Suppose we want the volume per atom of ScV2BrN2 (P-6m2) to be 13.438 Å³, give or take 0.020 Å³. What strain along [1-100] under uniaxial stress is needed? Calculations with optB88-vdW, using VASP 6.6.1, will tell us. Runs are possible at 0, +1.5, +3 and +4.5 %, and at no other settings in between or beyond these.

The first run, at 0 %, gives 13.174 Å³. At the moment the value is too low. It helps to recall that stretching a crystal usually gives it more volume. Following this, we choose +1.5 %, and the result is 13.303 Å³. If we draw a straight line through the last two results, it meets the target at roughly +3.1 %. We therefore run at +3 %, the closest available setting, and get 13.432 Å³. This lies within the tolerance, so the search is finished after three runs.